I was looking for one among 11 crystals that contain lead with an elastic constant C33 of 102 GPa, to within 7 GPa. Each candidate was calculated in turn in the unnamed plane-wave code using r2SCAN.

The table below lists the mean nearest-neighbour distance of each candidate, taken from earlier calculations.

| candidate | mean nearest-neighbour distance (Å) |
|---|---|
| Ca3La3CdPb (R-3m) | 3.5433 |
| Pb6TeSe5 (P3m1) | 3.0346 |
| SiPb (NiAs type) | 2.9370 |
| Ge11Pb (P3m1) | 2.4863 |
| Ba3ZrPb2O9 (P-3m1) | 2.2870 |
| WPbO4 (I4_1/amd) | 1.9081 |
| RbPb2AsBr2 (P-6m2) | 3.2001 |
| Ca3La3Pb2 (R-3m) | 3.5029 |
| CaSn2PbO6 (P4/mmm) | 2.1816 |
| MoPb2 (P6_222) | 2.9694 |
| RhPb (NiAs type) | 2.7515 |

Among crystals that contain lead, earlier results showed mean nearest-neighbour distance and elastic constant C33 mostly moving in opposite directions: a larger mean nearest-neighbour distance usually meant a lower elastic constant C33. This guided the choice.

I started with Ba3ZrPb2O9, which gave 235 GPa. That was too high, so I took a crystal with a larger mean nearest-neighbour distance next: RbPb2AsBr2, with a mean nearest-neighbour distance of 3.2001 Å. It gave 58 GPa. Joining the last two results with a straight line gave about 2.9731 Å for the mean nearest-neighbour distance needed. I picked MoPb2 (2.9694 Å), the nearest one left, and got 213 GPa. The last two points, on a straight line, pointed to a mean nearest-neighbour distance of about 3.1346 Å. Among the remaining crystals, Pb6TeSe5 with 3.0346 Å was closest. It gave 103 GPa. The result was within the tolerance, so the search among the crystals ended here after four runs.